# A search of crystals of space group Pm for a chosen formation energy

The aim is to identify, among 11 crystals of space group Pm, a crystal with a formation energy of −0.25 eV/atom within 0.04 eV/atom, calculating the formation energy of one candidate after another with PBEsol in SIESTA. The table below lists the volume per atom for each candidate, taken from earlier calculations.

| candidate | volume per atom (Å³) |
|---|---|
| Ni3PtSi4 | 12.61 |
| Ti3Si3N8 | 11.99 |
| ZrTiNb2Si4 | 15.58 |
| TiPd2PtSi3Ge | 15.19 |
| Zn3CdO4 | 12.76 |
| ZrTiTaNiSi4 | 15.12 |
| Ni4Pt4Si7Ge | 13.62 |
| ZrCoSiGe | 15.21 |
| BaSnC2S2N2Cl2 | 21.11 |
| ZrNiSiGe | 15.42 |
| Ga2In2AsP3 | 23.83 |

The choice is guided by earlier results for crystals of space group Pm, in which the volume per atom and the formation energy mostly rise together.

First to be calculated is Ni4Pt4Si7Ge, which comes out at −0.62 eV/atom.

Since the result lies below the target, the next candidate should have a larger volume per atom. The crystal ZrTiNb2Si4, with 15.58 Å³, gives −0.79 eV/atom.

With ZrTiNb2Si4 the value went the wrong way, despite what the volume per atom suggested, so more than the volume per atom is at work here. Further candidates follow. As the result is too low, the search moves to a larger volume per atom and takes BaSnC2S2N2Cl2 (21.11 Å³), which comes out at −0.74 eV/atom.

As the result is too low, the search moves to a larger volume per atom and takes Ga2In2AsP3 (23.83 Å³), which comes out at −0.24 eV/atom.

This meets the target of −0.25 eV/atom within the tolerance, so this crystal is the match, after four runs.